Crystals that contain sulfur: search for a given minimum direct gap

We searched 12 crystals that contain sulfur for one with a minimum direct gap of 6.22 eV (within 0.10 eV). Candidates were calculated one after another with rSCAN in VASP 6.6.1. We used the known mean atomic mass of the candidates, listed here.

\begin{tabular}{lrr}
\hline
candidate & structure & mean atomic mass (u) \\
\hline
Ag6BiPS6 & R3 & 77 \\
Pb2SeS & P4/mmm & 131 \\
TiSO5 & Pnma & 23 \\
Hg4GeS6 & Cc & 97 \\
BeS & zinc blende & 21 \\
CdS & P6\_3mc & 72 \\
Pb5SeS4 & I4/mmm & 124 \\
Pb2SeS & C2/m & 131 \\
MgZnSeS & P3m1 & 50 \\
Mg3SeS2 & P3m1 & 36 \\
BaS & rock salt & 85 \\
Cd2TeS & P3m1 & 96 \\
\hline
\end{tabular}

Earlier results had shown that, for crystals that contain sulfur, the mean atomic mass and minimum direct gap mostly move in opposite directions, a higher mean atomic mass going with a smaller minimum direct gap. This informed the choice.

1. The first candidate was MgZnSeS, and its minimum direct gap came out as 2.49 eV.
2. Too low. The next candidate, BeS, had a lower mean atomic mass of 21 u and came out at 6.22 eV.

That matched the target of 6.22 eV, and no further crystals were checked.